Calculations with PBEsol in VASP are used to find out which pressure brings the lattice parameter a of GeBi2Te2Se2 (R-3m) to 3.9470 Å, to within 0.0100 Å. Calculations can only be carried out at the following settings: 0, 2, 4 and 6 GPa.

At 6 GPa, the first calculation gives 3.8981 Å. The current result is too low. From physics it is known that pressure usually shortens the lattice parameters. Following this, the next run used 4 GPa and gave 3.9476 Å.

This result is close enough to the target of 3.9470 Å, and the search stops after two runs. Interpolation between the runs gives about 4.02 GPa as the setting for exactly 3.9470 Å.